In this example we had 10 crystals that contain cadmium and wanted to find one with a density of 5.96 g/cm³, within 0.08 g/cm³. We calculated the density with r2SCAN in the unnamed code, one candidate at a time. Before starting, we collected the known mean atomic mass of each candidate in a table.

```
candidate            mean atomic mass (u)
CdCu2SiSe2S2 (Fmm2)                 61.21
CaCd3O4 (Pm-3m)                     55.16
Ca3La3CdPb (R-3m)                  107.07
Cd3TeSeS (Imm2)                     95.98
CsCd4As3 (R-3m)                    100.91
Cd4Pt3 (C2/m)                      147.84
Cd5TeSe3S (Imm2)                    95.86
KCdCO3F (P-6m2)                     32.93
CdCu2SnTe4 (I-4)                   108.58
In4CdAs4Se (R3m)                    95.03
```

From earlier results we knew that, for crystals that contain cadmium, the density mostly rose with the mean atomic mass. So when we needed a higher density, we looked at candidates with a higher mean atomic mass.

The search started with Cd3TeSeS. The calculation gave 5.38 g/cm³. This was too low, so next we chose a crystal with a higher mean atomic mass: Ca3La3CdPb, whose mean atomic mass is 107.07 u. It gave 5.39 g/cm³. The last value was too low, so we looked for a higher mean atomic mass. With 108.58 u, CdCu2SnTe4 fit, and it gave 5.96 g/cm³. This was the crystal we had been looking for, so the search stopped here.